Among crystals of space group P3m1, one crystal with the wanted effective electron mass

Here, 10 crystals of space group P3m1 are candidates for an effective electron mass of 0.622 mₑ, with a tolerance of 0.070 mₑ. Their effective electron masses are calculated singly with optB88-vdW, run in VASP 6.6.1, until one fits. All structures entered the calculations already relaxed, the relaxation having been done with PBEsol. The table below lists the candidates together with their band gap, as obtained in earlier calculations.

```
candidate  band gap (eV)
MgCdSe2            1.329
Cd6Te5Se           0.355
MgGePN             1.374
CsRbSnF6           5.551
CdPbSe2            0.840
CsRbZrF6           7.079
Ba2NiPtO6          0.804
ZnCdSe2            0.654
Zn6Te5Se           0.656
CsRbHfF6           7.425
```

Earlier results for crystals of space group P3m1 show that those with a larger band gap mostly also have a larger effective electron mass, and this guides the choice among the candidates.

The first candidate is MgCdSe2, whose effective electron mass comes out as 0.125 mₑ. The last result lies below the target, which points to a crystal with a larger band gap. MgGePN, at 1.374 eV, produces 0.313 mₑ. Too low, then. Moving to a larger band gap leads to CsRbSnF6 (5.551 eV), for which the calculation returns 0.674 mₑ. That matches the target of 0.622 mₑ, so this crystal is the one being looked for.